This section looks for the biaxial strain in the (100) plane at which the maximum zone-centre phonon frequency without LO shift of CrF2 (P2_1/c) comes to 479 cm⁻¹ (to within 2 cm⁻¹). The calculations use PBE+D3(BJ) in the unnamed plane-wave code. Only the settings -1.2, 0, +1.2 and +2.4 % are available for calculation.

At 0 %, the starting point, the result is 484 cm⁻¹.

This is above the target. With only one result, the direction is not yet known, so a second run at -1.2 % is needed. It yields 489 cm⁻¹.

A linear estimate from the last two runs puts the target at roughly +1.2 %. We therefore run at +1.2 %, the closest available setting, and obtain 476 cm⁻¹.

The search ends without a setting that fits. Between 0 % and +1.2 %, which sit next to each other among the available settings, the results bracket 479 cm⁻¹ but both miss the tolerance. The nearer one is +1.2 %, giving 476 cm⁻¹, and a straight-line estimate places the target at about +0.8 %.